**Picking a candidate from crystals that contain barium by volume per atom**

This memo tracks a search through 11 crystals that contain barium for a volume per atom of 13.881 Å³, within 0.300 Å³. Each candidate is run separately with optB88-vdW in SIESTA 5.4.2. Each candidate's mean atomic mass is known beforehand and is listed here.

| candidate | structure | mean atomic mass (u) |
|---|---|---|
| BaSr3O4 | Pm-3m | 58.02 |
| Ba2ZrTiO6 | P4/mmm | 50.97 |
| BaMo2As2 | I4/mmm | 95.81 |
| Ba2HfO4 | I4/mmm | 73.88 |
| BaCaRu2O6 | I-42m | 47.55 |
| BaCu2As2 | I4/mmm | 82.85 |
| Ba2TiPbO6 | P4mm | 62.57 |
| BaCa2Sn3O9 | P4/mmm | 47.84 |
| Ba2TiPbO6 | P4/mmm | 62.57 |
| BaTiO3 | cubic perovskite | 46.64 |
| BaFe2As2 | I4/mmm | 79.77 |

Among crystals that contain barium, those with a higher mean atomic mass mostly have a larger volume per atom as well, judging by earlier results. That shapes which candidate we try.

1. Starting with Ba2TiPbO6 (P4/mmm), we get a volume per atom of 14.732 Å³.
2. Above target, so on to BaSr3O4, where the mean atomic mass is lower (58.02 u). It gives 18.507 Å³.
3. BaSr3O4 moved us further from the target, contrary to the rule of thumb. So mean atomic mass alone does not decide it, and we continue. Since the value is too high, we try BaTiO3, which has a lower mean atomic mass of 46.64 u. Result: 12.945 Å³.
4. A linear estimate from the last two points lands at about 48.56 u for mean atomic mass. The closest remaining candidate is BaCa2Sn3O9 (47.84 u), which gives 13.985 Å³.

This crystal fits the requirement, which wraps up the search after four runs.